# Setting the lattice parameter a of ZrHfNbVO8 (I-4) through control of pressure

Calculations with MACE-MPA-0 in MACE serve to establish the pressure at which ZrHfNbVO8 (I-4) attains a lattice parameter a of 5.014 Å, within 0.003 Å. The available runs are restricted to the settings 0, 1.5, 3, 4.5 and 6 GPa.

Starting at 0 GPa, the calculation returns 5.064 Å.

As the current value is too high and pressure usually shortens the lattice parameters, the search moves to 3 GPa. The result there is 5.037 Å.

The last two results, joined by a straight line, reach the target at roughly 5.6 GPa. At 6 GPa, the nearest available setting, the result is 5.013 Å.

With this result the target of 5.014 Å is met within the tolerance, and the search ends.